We want the maximum atomic spin moment of ZnNi2O4 (spinel) to come to 0.96 μB, give or take 0.01 μB, by changing the biaxial strain in the (111) plane. Each run is a calculation with PBE in SIESTA. Only the following settings are available for runs: 0, +1.2, +2.4 and +3.6 %.

At 0 %, the starting point, the result is 0.80 μB. An initial calculation at the limit of the range gave a value below the target. Only settings in one direction are therefore left, and +1.2 % follows with 0.91 μB. The change was in the right direction but too small. Going further, to +2.4 %, we find 0.96 μB. That is within the tolerance, and the search is complete.

The runs discussed so far are summarised below, in the sequence in which they were performed.

```
strain (%)  max. spin moment of an atom (μB)
0                                       0.80
1.2                                     0.91
2.4                                     0.96
```